# The biaxial strain in the (0001) plane at which NiPd (R-3m) reaches a given density

The question here is what biaxial strain in the (0001) plane brings the density of NiPd (R-3m) to 10.52 g/cm³, within 0.03 g/cm³. Runs with MEAM in LAMMPS 22 Jul 2025 are used to find it. The data set contains runs for -2, -1, 0, +1 and +2 %, and for no other settings.

The search starts at +1 %, where the result is 10.28 g/cm³. The current value is too low, and stretching a crystal usually lowers its density. The search therefore moves to -1 %, which gives 10.52 g/cm³. This meets the target of 10.52 g/cm³ within the tolerance. The search took two runs in total.